At which strain along [001] under uniaxial stress does the minimum direct gap of BN (zinc blende) reach 8.62 eV, within 0.02 eV? We answer this with PBEsol calculations in Elk. The crystal structures had been relaxed with HSE06 before these calculations. The settings available for the runs are 0, +1.2, +2.4 and +3.6 %, and no others.

The first run, at 0 %, gives 8.84 eV. The value from the first run, made at the extreme setting, is too high. With only one direction left, we take +2.4 % next. The result is 8.61 eV.

This is within the tolerance, so the search ends here. If exactly 8.62 eV were needed, interpolation between the runs points to about +2.30 %.